**Finding a crystal with a given bulk modulus among crystals that contain gold**

Which of 11 crystals that contain gold has a bulk modulus of 130.10 GPa, within 4.00 GPa? We calculate the bulk modulus for one candidate at a time, with PET-OMat-S in UPET 0.3.1. The table below shows the volume per atom for each candidate, taken from earlier calculations.

| candidate | structure | volume per atom (Å³) |
|---|---|---|
| TiAu | CsCl type | 17.48 |
| LaAlInAu3 | P2/m | 21.53 |
| AlGaAu2O4 | R-3m | 11.98 |
| Al6AuSn | P4/mmm | 18.11 |
| Ca3AgAu2Sb2P | Pm | 23.35 |
| Co5Ag6Au | P3m1 | 15.10 |
| La2MgAu2Sn | P3m1 | 26.76 |
| Ni2AuIr | Pmmm | 13.54 |
| Sc2Nb2AgAu | P-1 | 19.60 |
| MnCuAuPt | Pmm2 | 14.96 |
| Ag2AuRu | Pmm2 | 16.71 |

The choice follows a trend from earlier results for crystals that contain gold: a larger volume per atom mostly comes with a lower bulk modulus.

Candidate one is Sc2Nb2AgAu. The calculation gives 102.48 GPa.

The result lies below the target. The next candidate needs a smaller volume per atom. We take TiAu (17.48 Å³) and get 130.81 GPa.

So this crystal is the one we want. The search ends.